Search over biaxial strain in the (001) plane for KTaO3 (cubic perovskite): the minimum direct gap should come to 2.815 eV within 0.005 eV. Calculations: revPBE, Elk. Geometry relaxation was done separately, with PBEsol. The available settings are -1.6, -0.8, 0, +0.8 and +1.6 %, and no runs can be made at other values.

At 0 % the calculation gives 2.860 eV. Above target. To find the direction, a second run at +1.6 %: 2.775 eV. The last two points put the target near +0.85 % on a straight line. Run at +0.8 %, the nearest available, gives 2.818 eV. That is near enough to 2.815 eV, so the search ends after three runs.

All runs described above are listed below in the order in which they were made.

```
strain (%)  minimum direct gap (eV)
0                             2.860
1.6                           2.775
0.8                           2.818
```